Calculations with optB86b-vdW in VASP were used to find the strain along [111] under uniaxial stress giving CuBr (zinc blende) a volume per atom of 22.767 Å³, within 0.009 Å³. The set of settings was fixed in advance at -1, 0, +1 and +2 %, so runs could be made at these values only.

The run at 0 % came first and gave 22.708 Å³. The value so far was too low. Since stretching a crystal usually gives it more volume, the next run used +1 %, which gave 22.768 Å³. The value lay within the tolerance, which ended the search.